Target: a pressure of −1.3 GPa ± 0.1 GPa for SnO (P4/nmm). Parameter varied: uniaxial strain along x. Method: PBEsol, the unnamed code. The available settings are limited to +0.6, +1.2, +1.8, +2.4 and +3 %, and each run uses one of these.

At +1.2 % the first result is −0.8 GPa. The current result is too high. It is known that stretching a crystal lowers the pressure in it, so the search moves to +1.8 %, where the value is −1.2 GPa. The result agrees with the target of −1.3 GPa to within the tolerance, so the search is complete after two runs.